Setting biaxial strain in the (0001) plane for a target mean nearest-neighbour distance in Zr2Hf2NbN5 (R3m)

Which biaxial strain in the (0001) plane gives Zr2Hf2NbN5 (R3m) a mean nearest-neighbour distance of 2.245 Å? The tolerance is 0.002 Å. Runs with PBE in the unnamed code settle this. Runs are available only at the following settings: -4.5, -3, -1.5 and 0 %.

Run one is at 0 %. It gives 2.255 Å.

The value so far is too high. It is known that stretching a crystal usually moves its atoms apart. The next setting is chosen on the side this points to. That setting is -3 %. It gives 2.233 Å.

Drawing a straight line through the last two results gives about -1.4 %. The closest setting available is -1.5 %. It yields 2.244 Å.

The tolerance is met. The search is complete after three runs.

The runs are summarized below. The rows follow the sequence of calculations.

| strain (%) | mean nearest-neighbour distance (Å) |
|---|---|
| 0 | 2.255 |
| -3 | 2.233 |
| -1.5 | 2.244 |